The 8 candidates are crystals of space group P6_3/mcm, and the aim is a volume per atom of 16.7 Å³ within 0.8 Å³. Calculations use PBE in CP2K 2026.2, one candidate per run. Known in advance for all candidates is the mean atomic mass, given in the following table.

| candidate | mean atomic mass (u) |
|---|---|
| La5Pb3 | 164.52 |
| Rb2CO3 | 38.49 |
| Ti3V2Ge3 | 57.92 |
| Hf5CoSn3 | 145.28 |
| La5Sn3 | 131.33 |
| Hf5GaSn3 | 146.48 |
| Nb3W2Si3 | 91.33 |
| Nb5N6 | 49.87 |

Earlier results for crystals of space group P6_3/mcm show that those with a higher mean atomic mass mostly have a larger volume per atom. This was used to guide the choice. Ti3V2Ge3 is calculated first. Its volume per atom comes out as 15.3 Å³. Below target, so the next candidate has a higher mean atomic mass: Nb3W2Si3 at 91.33 u, giving 15.7 Å³. The value lies below the target. A higher mean atomic mass is therefore sought, and La5Sn3, at 131.33 u, gives 35.1 Å³. No crystal was found after three runs. A mean atomic mass between 91.33 u and 131.33 u is indicated by the results and by the rule that guided the search. No untried candidate lies in this interval. The nearest value obtained was 15.7 Å³, for Nb3W2Si3.